This search looked among 16 crystals that contain beryllium for one with a mean nearest-neighbour distance of 2.34 Å, within 0.02 Å. Candidates were calculated one after another using HSE06 in VASP.

Each candidate's mean atomic mass was known beforehand, as listed here.

| candidate | mean atomic mass (u) |
|---|---|
| ZnBeGeSnP4 (Aem2) | 48.70 |
| BeCu2GeTe4 (I-4) | 89.89 |
| Be2SiGeAsP3 (P1) | 35.82 |
| HfBe2 (P6/mmm) | 65.50 |
| BeAg2SiS4 (C2) | 47.63 |
| MgBe2As2 (P-3m1) | 38.43 |
| Be2SiSnSb2As2 (P1) | 69.77 |
| BeSe (zinc blende) | 43.99 |
| BeAg2SiS4 (P1) | 47.63 |
| ZnBeGeSnP4 (Ama2) | 48.70 |
| Be4SO3 (Imma) | 14.51 |
| Be2SiGeAs2P2 (P1) | 41.32 |
| Mg3BeGe4P8 (C2) | 38.76 |
| MgZn2BeTe4 (P3m1) | 84.31 |
| NaBeP (P6_3/mmc) | 20.99 |
| BeS (zinc blende) | 20.54 |

The choice of the next candidate was guided by earlier results for crystals that contain beryllium: in these, a higher mean atomic mass was mostly found together with a larger mean nearest-neighbour distance.

1. First, MgZn2BeTe4 was calculated, giving 2.60 Å.
2. The result was above the target, and the next candidate was chosen with a lower mean atomic mass. This was ZnBeGeSnP4 (Aem2) (48.70 u), which gave 2.30 Å.
3. Since the value was too low, HfBe2 was calculated next, as its mean atomic mass of 65.50 u was higher. The result was 2.35 Å.

With this, the crystal matching 2.34 Å had been found, after three runs.